Target: a volume per atom of 31.071 Å³ for BaMnSb2 (I4/mmm), within 0.020 Å³, to be reached by adjusting the strain along [110] under uniaxial stress. Runs use r2SCAN in VASP 6.6.1. Calculations are available at -1.5, -0.75, 0, +0.75 and +1.5 % and at no other settings.

Run one is at 0 % and gives 31.002 Å³. Current result too low, and stretching a crystal usually gives it more volume, so the search moves to +0.75 %. Result: 31.109 Å³. Neither 0 % nor +0.75 % is within the tolerance, although 31.071 Å³ falls between their results and no available setting lies between them. Best: +0.75 %, 31.109 Å³. Interpolating linearly gives about +0.48 %.